Adjusting the pressure to set the lattice parameter c of Li13Sn5 (P-3m1)

To determine at which pressure the lattice parameter c of Li13Sn5 (P-3m1) comes to 16.51 Å (within 0.05 Å), we performed a series of r2SCAN+D3(BJ)-ATM calculations with the unnamed code. Runs can be carried out only at 0, 3, 6 and 9 GPa, with no intermediate settings.

The first run, at 0 GPa, gives 16.88 Å. So far the value is too high. It is known that pressure usually shortens the lattice parameters, and the search therefore continues with 6 GPa, for which we obtain 16.18 Å.

A straight line through the last two runs reaches the target at about 3.2 GPa. The nearest available setting is 3 GPa, which gives 16.48 Å. The result lies close enough to 16.51 Å to fall within the tolerance, and no further runs are needed.